This search looks for the share of Si replaced by C that gives Si (diamond) a density of 2.563 g/cm³, within 0.080 g/cm³. All runs use PBEsol in VASP 6.6.1. Only a fixed set of settings is available for runs, namely 0, 25, 62.5, 87.5 and 100 %.

The first run, at 87.5 %, gives 3.417 g/cm³. The value is too high, but one run does not show the direction. We try 100 % next and get 3.546 g/cm³. A straight line through the last two runs reaches the target at about 5 %. The nearest available setting is 0 %, which gives 2.323 g/cm³. Drawing a straight line through the last two results puts the target near 20 %. We run the closest setting, 25 %, and get 2.744 g/cm³. This search finishes without a setting inside the tolerance. The closest result is 2.744 g/cm³, from 25 %. The target of 2.563 g/cm³ falls between the results of the neighbouring settings 0 % and 25 %, and a straight-line estimate places it near 14 %.